This section asks which of 8 crystals that contain gallium reaches a band gap of 4.2 eV, to within 0.2 eV. Candidates are calculated one by one with HSE06 in the unnamed code. The table below lists the formation energy for each candidate. The values come from earlier calculations.

\begin{tabular}{lr}
\hline
candidate & formation energy (eV/atom) \\
\hline
AlGaIn2Se4 (I-42m) & -0.6725 \\
Ga2Cu2TeS3 (C2) & -0.6205 \\
LiGaS2 (I-42d) & -1.1643 \\
AlGa3Bi3As (Pmm2) & -0.1211 \\
Ga3CuAs2Se2 (P-4m2) & -0.5410 \\
NbGaO4 (P2/c) & -2.4140 \\
Al2Ga3SbP4 (R3m) & -0.4944 \\
Ti2GaC (R-3m) & -0.8688 \\
\hline
\end{tabular}

Among crystals that contain gallium, a higher formation energy mostly goes with a smaller band gap, as earlier results show. The search uses this to choose the next candidate.

1. The search starts with Al2Ga3SbP4, which gives 0.7 eV.
2. A result that is too low calls for a lower formation energy. The candidate LiGaS2 has -1.1643 eV/atom. It yields 4.2 eV.

The target was 4.2 eV, and this result lies within the tolerance. This crystal is therefore the one that was sought.